We determine at what pressure the density of AgAsSe2 (R-3m) comes to 6.58 g/cm³ within a tolerance of 0.01 g/cm³. The calculations are carried out with PBE in the unnamed plane-wave code. Runs are available at 0, 0.5, 1, 1.5 and 2 GPa and at no other setting.

We begin at 0 GPa, where the calculation yields 6.48 g/cm³.

As the current result is too low and pressure raises the density, the search continues on the side this indicates, with 1 GPa. That run gives 6.58 g/cm³.

Since this falls inside the tolerance, the search ends, after two runs in total.